Using optB88-vdW as run in CP2K 2026.2, calculations are performed for BiSbS3 (C2) at several values of the biaxial strain in the (001) plane until its band gap lies within 0.01 eV of 0.88 eV. Before these calculations, the structures were relaxed with a different method, PBEsol. Only the settings 0, +1, +2 and +3 % are available for the runs.

The first calculation, at +1 %, gives 0.83 eV. With the value below the target and only one run available, it is not clear in which direction to proceed, so the setting is tried at 0 % as well. This gives 0.78 eV. A straight line through the last two results reaches the target at about +2.0 %. The nearest available setting is +2 %, which gives 0.88 eV. The value now agrees with the target of 0.88 eV within the tolerance, and the search is complete after three runs.